The question is simple: for which biaxial strain in the (001) plane does the mean nearest-neighbour distance of InAlN2 (Pmc2_1) come to 1.980 Å, within a margin of 0.001 Å? Calculations with PBE in VASP supply the answer. The calculations can only be run at a fixed set of settings, however: 0, +0.8, +1.6 and +2.4 %.

We begin at 0 %, which yields 1.973 Å.
Because stretching a crystal usually moves its atoms apart, a value that is too low points towards +1.6 %. Running that setting yields 1.986 Å.
If the last two results are joined by a straight line, the target lies at about +0.86 %. The nearest setting available, +0.8 %, gives 1.980 Å.
Close enough to the target of 1.980 Å, that result ends the search.